**The biaxial strain in its plane at which MoS2 (single layer) reaches a target minimum direct gap**

At which biaxial strain in its plane does MoS2 (single layer) have a minimum direct gap of 1.816 eV, within 0.030 eV? We answer this question with PBE calculations in ABINIT. We can only run the calculations at -2.4, -1.2, 0, +1.2 and +2.4 %.

The search starts at +1.2 %, where the result is 1.553 eV.

Because the result is too low and one run gives no direction, we add a run at +2.4 %, which yields 1.437 eV.

From a linear estimate based on the last two runs, we expect the target near -1.5 %. We run at -1.2 %, the closest available setting, and obtain 1.820 eV.

This result, 1.820 eV at -1.2 %, lies close enough to 1.816 eV, and we stop after three runs.

To keep track of the steps, the table below sets out every run in the order in which it happens.

\begin{tabular}{lr}
\hline
strain (\%) & minimum direct gap (eV) \\
\hline
1.2 & 1.553 \\
2.4 & 1.437 \\
-1.2 & 1.820 \\
\hline
\end{tabular}